Question: which of 14 crystals that contain hafnium reaches a band gap of 8.478 eV, to within 0.100 eV? Candidates are run one after another with HSE06@PBE in GPAW. Before these calculations, all structures had been relaxed with PBE+D3(BJ).

For each candidate, the mean atomic mass is already available:

```
candidate	structure	mean atomic mass (u)
ZrHfTeO3	Pmm2	74.2
HfSnS4	P3m1	70.9
HfSe2	P6_3mc	112.1
Hf3SeS5	P3m1	86.1
ZrHfF8	C222	42.2
HfPtSe2S2	P-3m1	99.3
Hf2SeS3	P-3m1	88.7
HfSnCl8	P2	58.1
HfBr2F2	Cmmm	75.3
ZrHf2Se6	R-3	102.4
ZrHf2Se5S	Cm	97.2
Hf3PtS8	P2/m	82.3
ZrHfP2Cl2	Pm	67.1
HfI2F2	Cmmm	94.1
```

Among crystals that contain hafnium, a higher mean atomic mass has mostly gone with a smaller band gap in earlier results, and the search uses that as a guide.

First up is ZrHfTeO3. Its band gap comes out at 1.126 eV. That is too low, so next comes a crystal with a lower mean atomic mass: ZrHfF8, at 42.2 u. It gives 8.459 eV. So this is the crystal we were looking for.